### Searching crystals that contain ruthenium for a target density

We search among 14 crystals that contain ruthenium for one with a density of 11.26 g/cm³ within 0.20 g/cm³, computing one candidate at a time with GFN1-xTB in tblite 0.8.0.

Each candidate comes with a known mean atomic mass, as listed here:

```
candidate	structure	mean atomic mass (u)
NiRu11	Pmm2	97.54
RhRu11	Amm2	101.22
AlRu7	Fm-3m	91.81
Ru9Mo	P-6m2	100.56
IrRu3O8	P2/m	51.95
TiRu3O8	Immm	39.92
TaRu11	R32	107.73
RhRu7	Amm2	101.30
RuO2	Pa-3	44.36
Ru3PbO8	C2/m	53.20
Ru3PbO8	Cmmm	53.20
IrRu3O8	Cmmm	51.95
Ru2O3	C2/c	50.03
IrRu11	Pmm2	108.67
```

For crystals that contain ruthenium, earlier results link a higher mean atomic mass with a higher density in most cases. The next choice relies on this.

For TiRu3O8, the first candidate, we obtain a density of 6.47 g/cm³. Since the result is too low, we go to a higher mean atomic mass: NiRu11, at 97.54 u, gives 11.61 g/cm³. The last two results define a line that meets the target at a mean atomic mass of roughly 93.62 u. We choose AlRu7, with 91.81 u, and get 11.35 g/cm³. The result lies within the tolerance. We take this crystal as the answer and end the search.